At which biaxial strain in its plane does the work function of TaSnS4 (single layer) come to 5.758 eV, within 0.010 eV? We find out with PBE in CP2K. We can run the calculation only at 0, +1, +2 and +3 %.

The search starts at 0 %, with a result of 5.681 eV. With the first run placed at the extreme end of the range and its result too low, the search could only move in one direction. +2 % was therefore tried next, giving 5.820 eV. A straight line through the last two runs reaches the target at about +1.1 %. The nearest available setting is +1 %. It gives 5.751 eV. The result is within the tolerance, so no further run is needed.

Here are all the runs in order.

```
strain (%)  work function (eV)
0                        5.681
2                        5.820
1                        5.751
```